**Finding the strain along [111] under uniaxial stress that sets the volume per atom of Li2CuSb (F-43m)**

The goal is a volume per atom of 16.03 Å³ for Li2CuSb (F-43m), within 0.02 Å³. We vary the strain along [111] under uniaxial stress and calculate with PET-OMat-S in UPET. Calculations are available only at -2, -1, 0, +1 and +2 %.

The first run, at 0 %, gives 15.91 Å³.

The value so far is too low. Since stretching a crystal usually gives it more volume, the next run uses +1 %. It gives 16.02 Å³.

The tolerance is met, and the search ends here.